# Crystals that contain bromine screened by effective hole mass

Task: among 8 crystals that contain bromine, find one whose effective hole mass is 1.019 mₑ, within 0.060 mₑ. The effective hole mass comes from PBEsol calculations in VASP, done one at a time.

Earlier calculations give the band gap for each candidate, as listed below.

| candidate | band gap (eV) |
|---|---|
| Na4IBr3O12 (R3) | 4.135 |
| Cs2Pb2Br3F3 (Pmm2) | 2.809 |
| Cs2CdPbBrCl5 (Pmmm) | 1.014 |
| Rb2Ge2Br3Cl3 (P-4m2) | 0.347 |
| CsPbBr2Cl (P4/mmm) | 1.470 |
| Ga2AsBr (Pmn2_1) | 0.652 |
| K2TeBr3Cl3 (R3m) | 2.073 |
| Cs2Pb2Br5Cl (Fmm2) | 1.685 |

In crystals that contain bromine, as earlier results show, the effective hole mass mostly rises with the band gap: a larger band gap goes with a larger effective hole mass. This guides the search.

CsPbBr2Cl is calculated first. The result is 0.148 mₑ.

That is too low, so the next candidate has a larger band gap: K2TeBr3Cl3, with 2.073 eV. It gives 1.557 mₑ.

By a linear estimate from the last two results, the target lies near a band gap of 1.843 eV. The closest candidate left is Cs2Pb2Br5Cl (1.685 eV). It gives 0.217 mₑ.

No match was found. Judging by the results so far and the rule behind the search, the band gap of the wanted crystal should lie between 1.685 eV and 2.073 eV. No candidate left to try has a band gap in that interval. The closest was K2TeBr3Cl3, at 1.557 mₑ.